The aim is to identify, among 8 crystals of space group Pc, one with a bulk modulus of 56.59 GPa within 3.00 GPa, and to this end the candidates are calculated one at a time with PET-MAD-S 1.6 in UPET.

Earlier calculations have already provided the volume per atom for every candidate, and these values are collected below.

\begin{tabular}{lr}
\hline
candidate & volume per atom (Å³) \\
\hline
Cu3AsSe4 & 21.4 \\
CdPdP4 & 18.3 \\
ZrWSe4 & 22.3 \\
GeSeS & 26.2 \\
Al2CuAgSe4 & 23.1 \\
ZrWN2O2 & 11.1 \\
AlGaPN & 15.2 \\
In4As3P & 27.7 \\
\hline
\end{tabular}

For crystals of space group Pc, earlier results indicate that a larger volume per atom mostly comes with a lower bulk modulus. This relation is used to direct the search.

For the first candidate, CdPdP4, the result is 76.09 GPa. With the value too high, the next choice is ZrWSe4, which has a larger volume per atom of 22.3 Å³ and gives 90.24 GPa. Contrary to what the rule of thumb suggests, the value for ZrWSe4 lies further from the target, and the volume per atom clearly does not account for everything. The search proceeds nonetheless. Because the value exceeds the target, In4As3P is tried next, since its volume per atom of 27.7 Å³ is larger. It returns 57.65 GPa. This is accordingly the crystal that the search set out to find.